Using PBE in the unnamed plane-wave code, we calculate the maximum gap near the Fermi level of 10 oxygen-doped crystals that contain nitrogen one by one until a value of 2.943 eV, within 0.100 eV, is found. The following table gives the change in volume per atom for each candidate. All values come from earlier calculations.

| candidate | crystal structure | defect | change in volume (%) |
|---|---|---|---|
| YSc3AlN5 | R3m | O-doped, cell of 30 atoms | −0.468 |
| GaN | zinc blende | O-doped, cell of 32 atoms | 1.417 |
| AlN | wurtzite | O-doped, cell of 48 atoms | 0.865 |
| MgZnSi2N4 | P2_1 | O-doped, cell of 32 atoms | 1.702 |
| ScAlGa2In2N6 | Cm | O-doped, cell of 36 atoms | 0.684 |
| Sr6AlGaN6 | P-6 | O-doped, cell of 28 atoms | 0.485 |
| Sr6GaN5 | P6_3/mcm | O-doped, cell of 24 atoms | 0.152 |
| Y2Sc2InN5 | C2/m | O-doped, cell of 30 atoms | −0.227 |
| YSc4InN6 | C2 | O-doped, cell of 36 atoms | −0.183 |
| Sc5In2N7 | C2/m | O-doped, cell of 28 atoms | −0.169 |

Earlier results for oxygen-doped crystals that contain nitrogen show that those with a larger change in volume per atom mostly have a larger maximum gap near the Fermi level. We use this to guide the choice among the candidates.

1. Our first calculation is for O-doped YSc3AlN5, and the result is 0.232 eV.
2. The result lies below the target, and we therefore turn to a crystal with a larger change in volume per atom: O-doped MgZnSi2N4, whose change in volume per atom is 1.702 %. It gives 2.878 eV.

This is close enough to the target of 2.943 eV, so this is the crystal we set out to find.